**Dependence of the mean nearest-neighbour distance of Li2AuAsTe4 (P-42m) on biaxial strain in the (110) plane**

Target: a mean nearest-neighbour distance of 2.6498 Å for Li2AuAsTe4 (P-42m), to within 0.0003 Å. Variable: biaxial strain in the (110) plane. Calculations: PBE+D4, CP2K. Calculations are available only at -2.4, -1.6, -0.8 and 0 %.

The first run, at 0 %, gives 2.6612 Å. The result is too high. The next setting, -1.6 %, was taken on the side indicated by the fact that stretching a crystal usually moves its atoms apart. It gave 2.6506 Å. Since the change was in the right sense but too small, -2.4 % is tried next, giving 2.6499 Å. This meets the target within the tolerance. No further runs were made.